At which pressure does the volume per atom of HfSi3Ge2C2 (P3m1) reach 14.04 Å³, within 0.07 Å³? This is determined by calculations with MACE-MPA-0 in MACE. Only the settings 0, 4, 8, 12 and 16 GPa are available for calculation.

Starting at 12 GPa, a value of 13.87 Å³ is found. Result so far: too low. It is known that pressure lowers the volume per atom. Accordingly, 8 GPa was run next and gave 14.22 Å³. The target of 14.04 Å³ is bracketed by the results for 8 GPa and 12 GPa, and these settings are neighbours, but both results are outside the tolerance. The search therefore ends without a setting. The closest result is 13.87 Å³, obtained with 12 GPa. A straight line between the two results gives about 10.1 GPa.